The question addressed here is the share of Sr replaced by Pb needed for the volume per atom of SrSe (rock salt) to reach 29.740 Å³ within 0.070 Å³. It is answered by PBEsol calculations run in Quantum ESPRESSO. Calculations are available only at 0, 25, 50, 75 and 100 %.

The initial run is made at 100 % and gives 28.383 Å³. A value that is too low at the extreme setting of the range leaves only one direction open. The search continued with 75 % and obtained 28.764 Å³.

A straight line through the previous two results crosses the target at about 11 %. Taking the nearest available setting, 0 %, yields 29.728 Å³. The value falls within the tolerance, which ends the search after three runs.

The table below lists all runs described above in the order in which they were carried out.

| share replaced (%) | volume per atom (Å³) |
|---|---|
| 100 | 28.383 |
| 75 | 28.764 |
| 0 | 29.728 |